Which of 11 crystals that contain tin has a formation energy of -2.808 eV/atom, within 0.080 eV/atom? We calculate the formation energy one candidate at a time with MACE-MPA-0 in MACE. Each candidate's mean atomic mass is available beforehand:

```
candidate,mean atomic mass (u)
GeSn7 (Cm),112.95
TiSnPb2O6 (Pm),67.70
TaSnPb2O6 (Fm-3m),81.01
BaSrZrSnO6 (Pmmm),53.09
AuPdSn8 (C222),125.31
MgSnN2 (P3m1),42.76
SiGeSn2O8 (Pm),38.84
HfSn3Se8 (Cmmm),97.20
FeCoSn2 (P2/m),88.05
Sn5Se2S3 (R-3m),84.77
MgSnS3 (Cm),47.84
```

Earlier results for crystals that contain tin show that a higher mean atomic mass mostly goes with a higher formation energy, which guides the choice.

For TaSnPb2O6, the first candidate, the formation energy is -1.854 eV/atom. The result exceeds the target. Next is BaSrZrSnO6, with a lower mean atomic mass of 53.09 u, which yields -2.854 eV/atom. This crystal is the one sought, and the search ends.